This search goes through 12 crystals that contain yttrium, calculating one formation energy at a time with PBEsol in the unnamed code, until one comes within 0.100 eV/atom of −3.364 eV/atom. The mean nearest-neighbour distance of each candidate is known from earlier calculations and is listed below.

| candidate | structure | mean nearest-neighbour distance (Å) |
|---|---|---|
| Y5ScAs3Te3 | Cm | 2.8409 |
| Y3Zn2Ag | P4/mmm | 3.0527 |
| YPt2Ge2 | P4/nmm | 2.6016 |
| YHfC2 | R-3m | 2.3622 |
| Y2O3 | Pnma | 2.2539 |
| YCdPd | P-62m | 2.8401 |
| YAlO3 | P6_3/mmc | 1.9299 |
| Cs2YCuCl6 | Fm-3m | 2.7448 |
| YSc2In2N5 | R-3m | 2.2969 |
| YAlIn2O6 | R3 | 2.0039 |
| YSc2N3 | P2_1/m | 2.2471 |
| YTlTe2 | I4/mcm | 3.1161 |

Among crystals that contain yttrium, earlier results suggest that the formation energy is mostly higher when the mean nearest-neighbour distance is larger. The search makes use of this trend.

1. A first calculation for YSc2N3 gives −1.946 eV/atom.
2. The value lies above the target. We therefore choose a crystal with a smaller mean nearest-neighbour distance, namely YAlO3 (1.9299 Å), which gives −3.318 eV/atom.

This crystal is the one we were looking for, so the search ends after two runs.